Target: a surface energy of 1.23 J/m², within 0.03 J/m², among 14 films that contain tin. Method: PET-OMAD-S in UPET 0.3.1, one candidate per run. Earlier calculations give the mean nearest-neighbour distance for every candidate, as the following table shows.

| candidate | crystal structure | film | mean nearest-neighbour distance (Å) |
|---|---|---|---|
| SnP(100) | I4mm | 11.6 Å | 2.60 |
| Si5SnC2(010) | Cm | 7.1 Å | 2.01 |
| GeSnPCl(11-20) | R3m | 7.8 Å | 2.51 |
| LiAuSn2(10-10) | P-3m1 | 3.7 Å | 2.69 |
| SnO2(001) | rutile | 4.9 Å | 1.97 |
| CdSnAs2(11-20) | R-3m | 7.9 Å | 2.70 |
| Mg3Sn(111) | Cu3Au type | 12.8 Å | 3.12 |
| Li2CdGe2Sn(11-20) | R3m | 4.5 Å | 2.67 |
| AuPdSn8(010) | C222 | 17.4 Å | 2.77 |
| SnPbTeS(11-20) | R3m | 8.8 Å | 2.75 |
| GeSnPbC(11-20) | R3m | 4.1 Å | 2.24 |
| SnPb2Te2Se(10-10) | P-3m1 | 7.7 Å | 2.94 |
| InAgSn(11-20) | P3m1 | 5.2 Å | 2.83 |
| HfSnS4(100) | P2_1 | 12.4 Å | 2.45 |

A guide for the search comes from earlier results for films that contain tin. Within this group, a larger mean nearest-neighbour distance mostly goes with a lower surface energy. The first run is for LiAuSn2(10-10) and gives 0.57 J/m². Since the value is too low, the next crystal should have a smaller mean nearest-neighbour distance. The choice is GeSnPbC(11-20), at 2.24 Å, and it yields 0.60 J/m². The result lies below the target, which points to a smaller mean nearest-neighbour distance. The next candidate is SnO2(001), with 1.97 Å, and it gives 2.13 J/m². Assuming a linear relation through the last two results, the target corresponds to a mean nearest-neighbour distance of about 2.13 Å. The remaining candidate closest to this is Si5SnC2(010), with a mean nearest-neighbour distance of 2.01 Å, and it yields 1.23 J/m². The result matches the target of 1.23 J/m² within the tolerance, and this crystal is the one sought. The search ends after four runs.